We want to find the share of Sn replaced by Ge at which WSnO5 (Cm) has a formation energy of -1.776 eV/atom, to within 0.002 eV/atom, using PBEsol in CP2K 2026.2. Because runs can only be done at 0, 33.3, 66.7 and 100 %, the question has to be settled at one of these settings.

The first run, at 66.7 %, gives -1.805 eV/atom. Since the value is too low and one point alone gives no direction, we try 33.3 % next, which yields -1.794 eV/atom. The direction is right but the step was too small. Going further to 0 % gives -1.777 eV/atom. This lies within the tolerance of the target, so the search ends here, after three runs.